**Matching a wanted elastic constant C11 within a set of crystals of three elements**

Among 11 crystals of three elements, one with an elastic constant C11 of 329 GPa, within 10 GPa, is sought. Calculations with PET-OMat-S in UPET are run one candidate at a time. Earlier calculations report the mean nearest-neighbour distance for all candidates. The values are collected in the following table.

```
candidate  structure  mean nearest-neighbour distance (Å)
TiSi4C5        I-4m2                                1.912
In5Sb4As         R3m                                2.812
Ti2AlRu      Heusler                                2.715
CoIrRu          P3m1                                2.583
ScIn2N3        P-3m1                                2.309
TaNbCo4        P-6m2                                2.497
LiSbTe2          R3m                                2.831
Zr4TiN5         R-3m                                2.257
FeCoNi6         R-3m                                2.420
Al4Sb3As       P-43m                                2.593
TaAl2Co       I4/mmm                                2.708
```

Earlier results for crystals of three elements show a trend. Those with a larger mean nearest-neighbour distance mostly have a lower elastic constant C11. We use this to guide the choice.

For FeCoNi6, the first candidate, the calculated elastic constant C11 is 314 GPa. This is too low, so the next candidate has a smaller mean nearest-neighbour distance: Zr4TiN5, with 2.257 Å. It gives 405 GPa. A straight line through the last two points suggests a mean nearest-neighbour distance of about 2.393 Å. The candidate left that comes nearest is ScIn2N3, with 2.309 Å. It gives 328 GPa. This is the crystal we were looking for. No more candidates are needed.